Finding the strain along [001] under uniaxial stress at which CuSnO2 (P4mm) reaches a target volume per atom

To answer at which strain along [001] under uniaxial stress the volume per atom of CuSnO2 (P4mm) reaches 15.62 Å³ within 0.03 Å³, runs with PBE+D3(BJ) in GPAW are carried out. Only the settings 0, +1.5, +3 and +4.5 % were available for the runs.

A first run is made at 0 % and gives 15.11 Å³. It is known that stretching a crystal usually gives it more volume. With the present value too low, the next run therefore uses +1.5 %, which yields 15.29 Å³. Linear estimation from the last two runs gives about +4.3 %. Of the available settings, +4.5 % lies nearest, and it yields 15.64 Å³. Since this result is close enough to the target of 15.62 Å³, the search ends.

The complete set of runs, arranged in the order in which they were made, is given in the table that follows.

| strain (%) | volume per atom (Å³) |
|---|---|
| 0 | 15.11 |
| 1.5 | 15.29 |
| 4.5 | 15.64 |